Goal: a band gap of 3.34 eV, with a tolerance of 0.10 eV. Candidates: 13 crystals of space group Cm. Method: PBE0@PBE in GPAW, one crystal per run. The crystal structures were relaxed beforehand with PBE. Already at hand is the mean atomic mass of every candidate:

```
candidate       mean atomic mass (u)
Ge2SnTe2S                      91.87
MgPb4Se2S3                    110.72
AlGa2N3                        34.74
Zn3Al2GaIn3O12                 40.77
Al2In3As4P                     72.91
YAl3N4                         28.23
AlGa2InO6                      37.72
MgZn6O7                        37.76
Cs4Te5Se                      124.86
Al2Ga2AsP2N                    43.04
AlGa4InN6                      42.06
YAlGa4N6                       39.90
YAl4GaN6                       29.22
```

Earlier results for crystals of space group Cm show that a higher mean atomic mass mostly goes with a smaller band gap. This guides the choice.

1. Al2Ga2AsP2N comes first, with a band gap of 2.33 eV.
2. To bring the value up, the next candidate has a lower mean atomic mass: YAl4GaN6 (29.22 u). It returns 4.65 eV.
3. The last two points suggest, on a straight line, a mean atomic mass of about 37.02 u. With 37.72 u, AlGa2InO6 is the closest remaining choice, giving 4.54 eV.
4. Above target, so AlGa4InN6 is chosen for its higher mean atomic mass of 42.06 u. It yields 3.34 eV.

That matches 3.34 eV within the tolerance, so this is the crystal.